How the share of N replaced by C controls the formation energy of Hf2Ti2NbN5 (Imm2)

We seek the share of N replaced by C at which Hf2Ti2NbN5 (Imm2) has a formation energy of −1.54 eV/atom. A deviation of 0.04 eV/atom is accepted. The formation energy is calculated with r2SCAN, using VASP 6.6.1. Only the settings 0, 40, 60, 80 and 100 % can be computed. Values between them are not available.

The first setting is 60 %. It gives −1.38 eV/atom.

The result lies too high. A single run cannot tell us the direction. A second run at 0 % gives −1.81 eV/atom.

A straight line through the two latest results suggests about 38 %. Since 40 % is the nearest setting, we run there. It gives −1.55 eV/atom.

This lies within the tolerance of the target, so the search ends.